**Finding the strain along [1-100] under uniaxial stress that gives Li13Sn5 (P-3m1) a chosen mean nearest-neighbour distance**

Using the unnamed code with r2SCAN, we search for the strain along [1-100] under uniaxial stress at which the mean nearest-neighbour distance of Li13Sn5 (P-3m1) equals 2.7999 Å to within 0.0004 Å. We are restricted here to a fixed set of settings, namely -1.6, -0.8, 0, +0.8 and +1.6 %.

A first run at 0 % gives a value of 2.7986 Å.
We know that stretching a crystal usually moves its atoms apart. With the current value too low, this points to +0.8 % as the next setting, and the run there gives 2.7998 Å.
This value is close enough to the target, so the search is finished.